Goal: find the strain along [110] under uniaxial stress that brings the density of states near the Fermi level of ZrHfCo4Si4 (P4/mmm) to 0.610 states/eV per atom, give or take 0.006 states/eV per atom. Method: LDA, code: GPAW with local orbitals. Keep in mind that the geometries were taken from an r2SCAN relaxation done beforehand. Runs are possible only at 0, +1.2, +2.4 and +3.6 %.

Our first setting is 0 %. It gives 0.542 states/eV per atom. With the first run at an end of the range and its value too low, there is just one side left to search. Next in line is +1.2 %, giving 0.573 states/eV per atom. The linear estimate from the two latest results is about +2.6 %. At +2.4 %, the nearest available setting, the result is 0.613 states/eV per atom. The result lies within the tolerance, and we stop the search at this point.